The task is to find the strain along [001] under uniaxial stress at which SnO2 (rutile) has a volume per atom of 12.13 Å³. A result within 0.01 Å³ counts. We use PBEsol in the unnamed plane-wave code. Runs are possible at -3, -1.5, 0, +1.5 and +3 %, and at no other setting.

We begin with a run at 0 %. It returns 12.18 Å³. So far the value is too high. Since stretching a crystal usually gives it more volume, the search moves to -3 %. That run gives 12.08 Å³. From a straight line through the last two results, we expect the target near -1.5 %. The nearest setting on offer is -1.5 %. There we get 12.13 Å³. This is close enough to the target of 12.13 Å³. We stop here.